## Finding the share of Te replaced by S that gives SiSbTe3 (R-3) a chosen lattice parameter a

Our target is a lattice parameter a of 6.599 Å for SiSbTe3 (R-3), within 0.040 Å. We vary the share of Te replaced by S and calculate each setting with r2SCAN+D3(BJ) in VASP. We treat the settings as a discrete list: 0, 33.3, 50, 83.3 and 100 %. A run at any value outside this list is not possible.

We start with 50 % and obtain 6.769 Å. The value lies above the target. A single run gives no direction, so we add a second run at 0 %, which gives 7.197 Å. A straight line through the last two runs reaches the target at about 70 %. The nearest available setting is 83.3 %, which gives 6.581 Å. With this value inside the tolerance, the search is complete after three runs.